We ask at which biaxial strain in the (0001) plane the band gap of GaInSe2 (R3m) reaches 1.11 eV, within 0.03 eV, and answer with r2SCAN+D3(BJ) calculations in GPAW. Before these calculations, we relax the crystal structures with PBE+D3(BJ). Runs are available at -2.4, -1.6, -0.8 and 0 % and at no other setting.

Our first run uses −2.4 % and returns 1.30 eV.
The opening run at the edge of the range returns a value above the target. That leaves settings on one side only, and −1.6 % comes next, with a result of 1.11 eV.
The value is close enough to the target, so the search concludes after two runs.